## Target minimum direct gap of GaInAsP (P-4m2): scan over biaxial strain in the (110) plane

This search looked for the biaxial strain in the (110) plane at which GaInAsP (P-4m2) had a minimum direct gap of 1.386 eV, within 0.006 eV. All runs used TASK in GPAW 26.7.0. Structural relaxation had been carried out earlier with PBE, and the relaxed structures were used as given. Calculations were possible only at -3.6, -2.4, -1.2 and 0 %, so the search was restricted to these settings.

We started at 0 %, which gave 1.275 eV. The opening run sat at one end of the range of settings, and its result was too low. That left settings on one side only, and the run at -2.4 % that followed gave 1.362 eV. Drawing a straight line through the last two results gave about -3.1 % for the target. The run at -3.6 %, the nearest possible setting, gave 1.388 eV. This met the requirement, and no further runs were made.